The target is a minimum direct gap of 4.864 eV, within 0.100 eV, among 9 crystals of space group Cmcm. Each candidate's minimum direct gap is calculated in turn with r2SCAN in GPAW 26.7.0. The candidates and their known mean atomic masses are as follows.

| candidate | mean atomic mass (u) |
|---|---|
| TlBr | 142.1 |
| CsCu2Cl3 | 61.1 |
| CsAu2Cl3 | 105.5 |
| NaBBr4 | 58.9 |
| Hf3N2O3 | 76.4 |
| CsAg2Cl3 | 75.8 |
| SrHfO3 | 62.8 |
| TlI | 165.6 |
| LiI | 66.9 |

Among crystals of space group Cmcm, a higher mean atomic mass has mostly gone with a smaller minimum direct gap in earlier results. That guided the choice here.

For TlBr, the first candidate, the result is 2.493 eV. That is too low, so the next candidate has a lower mean atomic mass: CsCu2Cl3, at 61.1 u. It gives 2.304 eV. Against the rule of thumb, CsCu2Cl3 moved the value away from the target. The mean atomic mass evidently does not decide alone. I continued from there. Since the value is too low, the next choice is NaBBr4, whose mean atomic mass is lower at 58.9 u. The result is 4.876 eV. That meets the target of 4.864 eV, and the search stops after three runs.